Among 11 crystals that contain phosphorus, the search looks for one with a shear modulus of 36.38 GPa (within 2.00 GPa). Each candidate is calculated separately with PET-MAD-S 1.6+D3(BJ) in UPET. Listed below is the formation energy for each candidate, known from calculations carried out earlier.

```
candidate             formation energy (eV/atom)
Al6SbAs4P (C222)                          -0.529
GaIn4Sb4P (Cm)                            -0.215
AlGa3In2As5P (P1)                         -0.437
Ga6As5P (P3m1)                            -0.437
Ga2In2SbAsP2 (Pm)                         -0.331
GaIn5P6 (P-4m2)                           -0.373
Al4SbAs2P (Cm)                            -0.491
GaB5PN5 (Cm)                              -0.999
TaRuP (half-Heusler)                      -0.639
AlGa3P2N2 (Cm)                            -0.524
As4P3Br3 (Cm)                             -0.117
```

Among crystals that contain phosphorus, earlier results suggest that the shear modulus mostly falls as the formation energy rises. The search uses this to choose the next candidate.

1. The search starts with Ga2In2SbAsP2, whose shear modulus turns out to be 32.93 GPa.
2. That is below the target. The next candidate therefore has a lower formation energy: GaIn5P6, at -0.373 eV/atom, which gives 33.19 GPa.
3. Too low, so the next choice is AlGa3In2As5P, whose formation energy is lower (-0.437 eV/atom). The result is 36.34 GPa.

It matches the target of 36.38 GPa, so the search ends here.